# Maximum zone-centre phonon frequency without LO shift as a selection criterion for crystals of space group Pc

A crystal is sought among 10 crystals of space group Pc whose maximum zone-centre phonon frequency without LO shift lies within 20 cm⁻¹ of 317 cm⁻¹. The candidates are calculated in turn with PET-OMat-S, run in UPET. Earlier calculations have already determined the bulk modulus of each candidate. These values are listed here.

```
candidate	bulk modulus (GPa)
HfWN2O2	227
Mg2SiGeN4	157
HfVS4	89
HfTiS4	95
Zn2SiGeN4	176
ZrWO4	212
TaNbP2	197
HfSnS4	79
Na2AlGaTe4	21
HfVO4	202
```

Earlier results for crystals of space group Pc show that those with a higher bulk modulus mostly have a higher maximum zone-centre phonon frequency without LO shift. This guides the choice of candidates. The search begins with HfTiS4, and the result is 374 cm⁻¹. The result is above the target. The next candidate should have a lower bulk modulus, and HfSnS4 (bulk modulus 79 GPa) gives 343 cm⁻¹. Since the value exceeds the target, we turn to a crystal with a lower bulk modulus, Na2AlGaTe4 (21 GPa). Its result is 318 cm⁻¹. With a result this close to 317 cm⁻¹, this crystal is the one looked for, and the search is complete.